For Al3NiPt (P3m1), runs with TPSS in VASP 6.6.1 search for the pressure that brings the mean nearest-neighbour distance to 2.3989 Å, within 0.0040 Å. Sampling is restricted to 0, 4, 8, 12 and 16 GPa, with nothing in between.

First run: 8 GPa, giving 2.4372 Å. Next is 16 GPa, chosen because pressure usually brings the atoms closer together and the value so far is too high. It gives 2.4015 Å. The target of 2.3989 Å is met within the tolerance, and the search is complete after two runs.